The candidates are 14 films that contain arsenic. The goal is a work function of 4.54 eV, within 0.06 eV. We calculate the work function of one candidate after another, with PBE in the unnamed code.

We already have the mean nearest-neighbour distance of each candidate from earlier calculations. They are listed below.

```
candidate,crystal structure,film,mean nearest-neighbour distance (Å)
W3AsC2(11-20),–,"9 Å, As at the surface",2.133
BAs(110),zinc blende,5.1 Å,2.051
Al5GaAs6(100),C2/m,13.4 Å,2.587
TaNbAsP(100),Imm2,10.1 Å,2.509
FeMoAs2(100),Pmn2_1,8.4 Å,2.410
AlFe6AsN2(100),I-42m,10.4 Å,1.966
HfNi4As2(001),P4_2/mnm,7.5 Å,2.393
In3AsP2(110),P4mm,8.5 Å,2.592
Sr4As2O(100),–,"7 Å, Sr at the surface",2.753
CsVAs2Te7(100),C2,10.6 Å,2.710
Ba2AuPtAs2(11-20),P-6m2,8.9 Å,2.742
NbMoAs2(10-10),P-3m1,8.6 Å,2.510
WAs2(100),C2/m,16.0 Å,2.573
GaNi2As(100),Pmn2_1,10.4 Å,2.343
```

Earlier results for films that contain arsenic help here. In these, the work function is mostly smaller when the mean nearest-neighbour distance is larger.

Start with BAs(110). The result is 5.49 eV. Too high. Next is FeMoAs2(100), whose mean nearest-neighbour distance is larger (2.410 Å). The result is 4.47 eV. The last two results give a straight line. The target lies at a mean nearest-neighbour distance of about 2.385 Å. Of the candidates left, HfNi4As2(001) is closest (2.393 Å). It gives 4.58 eV. This is the crystal we were looking for.